The aim is to establish, by PBE calculations in VASP 6.6.1, the biaxial strain in the (0001) plane at which the volume per atom of Au5Sn (R32) equals 18.78 Å³ to within 0.02 Å³. The settings that can be calculated are -2.25, -1.5, -0.75 and 0 %. Values in between cannot be run.

The first run, at 0 %, gives 18.91 Å³. The result stands too high, and stretching a crystal usually gives it more volume. On that basis −1.5 % is chosen next and gives 18.66 Å³.

A straight line through the last two runs reaches the target at about −0.78 %. The nearest available setting is −0.75 %, which gives 18.79 Å³. That is close enough to the target, and the search stops at this point.